### Matching a required maximum zone-centre phonon frequency without LO shift within a set of crystals that contain gallium

The task: among 10 crystals that contain gallium, find one with a maximum zone-centre phonon frequency without LO shift of 327.6 cm⁻¹, give or take 20.0 cm⁻¹. Each candidate is calculated separately with MACE-MPA-0, using MACE 0.3.16.

The table below gives the mean atomic mass of each candidate, which is known beforehand.

| candidate | mean atomic mass (u) |
|---|---|
| GaIn2B2Sb5 (Imm2) | 92.98 |
| Ga2InCuO4 (P-6m2) | 47.73 |
| Sc2GaInSe6 (R3) | 74.83 |
| AlGa4InP6 (R3) | 50.54 |
| LiGa2Ir (Heusler) | 84.65 |
| GaIn4AsP4 (Imm2) | 72.78 |
| Al2Ga3Sb3As2 (Cm) | 77.83 |
| AlGaBi2 (P-4m2) | 128.67 |
| La2ScGaO6 (R-3) | 48.85 |
| Ga3Sb4As7 (R3m) | 87.19 |

To choose the next candidate, we use a trend from earlier results for crystals that contain gallium: where the mean atomic mass is higher, the maximum zone-centre phonon frequency without LO shift is mostly lower. First up is Al2Ga3Sb3As2, with a result of 307.4 cm⁻¹. Since the result is too low, Sc2GaInSe6 comes next. Its mean atomic mass of 74.83 u is lower. The calculation gives 219.4 cm⁻¹. The value for Sc2GaInSe6 went the wrong way. This shows that the mean atomic mass is only a rough guide. Being below the target, the result points to a lower mean atomic mass. For AlGa4InP6 (mean atomic mass 50.54 u), the calculation gave 405.6 cm⁻¹. That's above the target. Next is GaIn4AsP4, whose mean atomic mass is higher at 72.78 u, and it gives 327.7 cm⁻¹. The result is close enough, so the search can stop here with this crystal.